### Control of the volume per atom of MgZnTe2 (P-4m2) by biaxial strain in the (001) plane

This search seeks the biaxial strain in the (001) plane at which the volume per atom of MgZnTe2 (P-4m2) equals 30.5 Å³ within 0.1 Å³, computed with MACE-MPA-0+D3(BJ) in MACE. Calculations are available only at -4.5, -3, -1.5 and 0 %.

We begin at 0 % and obtain 30.9 Å³.

The value is too high. Since stretching a crystal usually gives it more volume, the next setting is -3 %, which gives 30.2 Å³.

A linear estimate from the last two runs points to about -1.7 %. We run the nearest setting, -1.5 %, and obtain 30.6 Å³.

The target is reached at -1.5 %, with 30.6 Å³.